### SnS (single layer): biaxial strain in its plane required for a given ionisation energy

The question was at which biaxial strain in its plane the ionisation energy of SnS (single layer) would be 4.52 eV, with a tolerance of 0.01 eV. It was answered by runs with PBEsol in GPAW. The runs were restricted to the following settings: -0.75, 0, +0.75 and +1.5 %.

The first run, at 0 %, gave 4.45 eV. The result fell short of the target, but one run alone did not indicate the direction. A second run at -0.75 % gave 4.40 eV. A linear estimate from the last two runs gave about +1.05 %, and the calculation was therefore made at +0.75 %, the nearest setting, yielding 4.52 eV. The target was reached at +0.75 %, where the result was 4.52 eV. In total, three runs were made.